The question: which of 10 crystals that contain zinc has a formation energy of -0.4729 eV/atom, within 0.0800 eV/atom? The formation energy is calculated with r2SCAN in the unnamed code, one candidate at a time.

Previous calculations already give one property for each candidate. That property is the mean nearest-neighbour distance. The table shows it.

| candidate | mean nearest-neighbour distance (Å) |
|---|---|
| Zn2Cd3Sn3O8 (C2) | 2.046 |
| ZnSe (wurtzite) | 2.454 |
| ZnHg5Te6 (I222) | 2.740 |
| ZrHfZn2O6 (Fm-3m) | 2.197 |
| Cu2ZnSnS4 (I-42m) | 2.320 |
| Zn6Se5S (R3) | 2.404 |
| ZnHgSe2 (Cm) | 2.512 |
| ZnFeCo2 (Heusler) | 2.455 |
| ZnGa3N4 (P-43m) | 1.947 |
| Mg3ZnO4 (Pmmm) | 2.102 |

For crystals that contain zinc, mean nearest-neighbour distance and formation energy tend to rise together. A larger mean nearest-neighbour distance mostly means a higher formation energy. This trend steers the search.

We calculate Mg3ZnO4 first. Its formation energy is -2.6140 eV/atom. The result is too low. ZnHg5Te6 has a larger mean nearest-neighbour distance, namely 2.740 Å. It comes out at -0.1726 eV/atom. The last result is too high. So the next candidate has a smaller mean nearest-neighbour distance: ZnHgSe2, at 2.512 Å. It gives -0.5253 eV/atom. This is the crystal we wanted. No further candidates are needed.